**A crystal with a set density, chosen from crystals of four elements**

The task is to find, among 9 crystals of four elements, a crystal whose density lies within 0.1 g/cm³ of 5.9 g/cm³. Candidates are calculated one after the other with rVV10 in the unnamed code.

The following table lists the candidates and their mean atomic masses, which are already known.

\begin{tabular}{lrr}
\hline
candidate & structure & mean atomic mass (u) \\
\hline
NbSnSeS3 & Cm & 64.5 \\
AlInTe2Se & R3m & 95.2 \\
Ge2Sn2Se3S & Pm & 81.5 \\
HfSiSnC & R3m & 84.3 \\
SnSb2Te2Se2 & Cm & 110.8 \\
ScInTe2Se & R3m & 98.8 \\
Ga2GeBi2Se7 & P-3m1 & 98.6 \\
AlB5Sb2N4 & P3m1 & 31.7 \\
Re4Te3Se3S2 & P3m1 & 119.1 \\
\hline
\end{tabular}

Since earlier results for crystals of four elements show a higher mean atomic mass mostly going with a higher density, the mean atomic mass is used to guide the choice.

1. The search starts with ScInTe2Se, which gives a density of 5.5 g/cm³.
2. This is below the target, and SnSb2Te2Se2 is chosen next for its higher mean atomic mass of 110.8 u. It yields 5.9 g/cm³.

The search ends here, as this crystal is the one that was looked for.